Target: a formation energy of -0.275 eV/atom, within 0.040 eV/atom, among 10 crystals that contain gallium. Each candidate is calculated separately with PBEsol in SIESTA 5.4.2. For each candidate, the volume per atom from earlier calculations is as follows.

| candidate | structure | volume per atom (Å³) |
|---|---|---|
| Al7GaAg4 | R3m | 18.7 |
| AlGa3Sb2N2 | Cmm2 | 18.7 |
| GaAg3O3 | R32 | 14.3 |
| Ga4BiSb3 | Cm | 29.9 |
| Li2Ga2TeSe3 | Fmm2 | 24.6 |
| Ga2InSbAsP | Pmn2_1 | 25.8 |
| GaIn3N4 | P-4m2 | 14.7 |
| GaRu2P | P2_1 | 13.6 |
| GaB2N3 | Imm2 | 7.5 |
| ScGa3O6 | Cm | 10.7 |

Guide for the choice: in earlier results for crystals that contain gallium, those with a larger volume per atom mostly also have a higher formation energy. Starting with AlGa3Sb2N2, the calculated formation energy is -0.124 eV/atom. That's too high, so next is a crystal with a smaller volume per atom: GaIn3N4, at 14.7 Å³. It gives -0.250 eV/atom. That is the one. Finished after two runs.